The aim is to find the strain along [100] under uniaxial stress at which the transverse strain of Hf2Ni2Si3Ge (Pm) comes to −0.8 %, within 0.1 %, using PBE calculations in VASP. Calculations can be carried out only at the following settings: -2, -1, +1 and +2 %.

The first run, at −1 %, gives 0.4 %. Because a crystal that is stretched in one direction usually shrinks across it, a value that is too high indicates which side to search next. The choice is +1 %, giving −0.4 %. A straight line through the last two runs reaches the target at about +2.0 %. The nearest available setting is +2 %, which gives −0.8 %. The search is complete, since this value is within the tolerance.